Among 13 crystals of space group P-6m2, which one has a c-axis phonon-limited resistivity at 300 K of 31.26 μΩ cm? The tolerance is 4.00 μΩ cm. Candidates are calculated one after another with r2SCAN in the unnamed code.

The candidates and their Drude plasma energies, known from earlier calculations, are shown in the table below.

```
candidate  Drude plasma energy (eV)
PtRu5                           7.3
NiRu5                           7.2
Ta2NbCN2                        3.9
HfTiN2                          4.2
SrAlSi                          4.0
TiNb2N3                         2.7
W2SiB                           4.7
Mo2AlC                          4.4
TiAl2Ag                         3.8
LaAlGa                          3.8
ZrMoN2                          2.8
Mo2SiC                          4.0
ZrHfC2                          4.0
```

Earlier results indicate a rule for crystals of space group P-6m2. Those with a higher Drude plasma energy mostly show a lower c-axis phonon-limited resistivity at 300 K. The search relies on this rule.

The first candidate is ZrMoN2. Its c-axis phonon-limited resistivity at 300 K comes out as 105.29 μΩ cm.

The result exceeds the target. So we choose W2SiB, whose Drude plasma energy is higher at 4.7 eV. Its result is 30.74 μΩ cm.

The tolerance is met by this crystal. The search took two runs in total.